# Which of the crystals that contain zinc has the band gap we want

Among 15 crystals that contain zinc, which one has a band gap of 2.71 eV, within 0.20 eV? We calculate the band gap one candidate at a time with TASK in VASP 6.6.1. All crystal structures had been relaxed with r2SCAN before these calculations were run.

To guide the choice, this is the mean atomic mass of every candidate, already known:

| candidate | mean atomic mass (u) |
|---|---|
| ZrZnF6 (R-3) | 33.8 |
| Ta2ZnO6 (P4_2/mnm) | 58.1 |
| Zn3Cd2SeS4 (I-4m2) | 62.8 |
| ZnO (wurtzite) | 40.7 |
| TiZnF6 (R-3) | 28.4 |
| ZnSnO3 (R-3) | 46.4 |
| HfZnCu2S4 (I-42m) | 62.4 |
| ZnCdHgTe3 (Imm2) | 126.9 |
| Mg2ZnNiO4 (Pm) | 29.6 |
| ZnSe (P6_3mc) | 72.2 |
| ZnInCuSe3 (Cm) | 80.1 |
| ZnGa2SiN4 (I-42m) | 36.1 |
| ZnGa2SnN4 (I-42m) | 47.4 |
| Zn2GaCuTe4 (I-42m) | 96.8 |
| ZnCdTeSe (Pmm2) | 96.1 |

What guides the choice is a trend in earlier results for crystals that contain zinc: where the mean atomic mass is higher, the band gap is mostly smaller. The first candidate is TiZnF6, with a band gap of 5.05 eV. The result is too high, so a crystal with a higher mean atomic mass comes next: Zn3Cd2SeS4, with a mean atomic mass of 62.8 u. It gives 2.78 eV. With that result, close to 2.71 eV, this crystal is the one the search was looking for.